Tuning the density of OsP2 (Pnnm) through the strain along [100] under uniaxial stress

This section searches for the strain along [100] under uniaxial stress at which OsP2 (Pnnm) has a density of 9.40 g/cm³, within 0.01 g/cm³. The runs use r2SCAN in the unnamed plane-wave code. At present, the runs are limited to -2, -1, 0, +1 and +2 %.

First, at 0 %: 9.44 g/cm³.

The value so far is too high. Since stretching a crystal usually lowers its density, the next run uses +2 %, which gives 9.36 g/cm³.

Drawing a straight line through the last two results puts the target near +1.0 %. The closest setting on offer, +1 %, gives 9.40 g/cm³.

This is within the tolerance, so the search ends here.